## Biaxial strain in the (0001) plane as a control on the density of HfSe2 (CdI2 type)

Using LDA in SIESTA 5.4.2, we look for the biaxial strain in the (0001) plane that brings the density of HfSe2 (CdI2 type) to 8.09 g/cm³, allowing a tolerance of 0.02 g/cm³. It should be kept in mind that the calculations were restricted to -1.5, -0.75, 0, +0.75 and +1.5 %.

Starting at 0 %, the result is 7.98 g/cm³.

The current value is too low, and the physics offers a clear guide here: stretching a crystal usually lowers its density. Following this, the search turns to −0.75 %, where the value is 8.08 g/cm³.

The value falls within the tolerance, and the search stops here, having used two runs.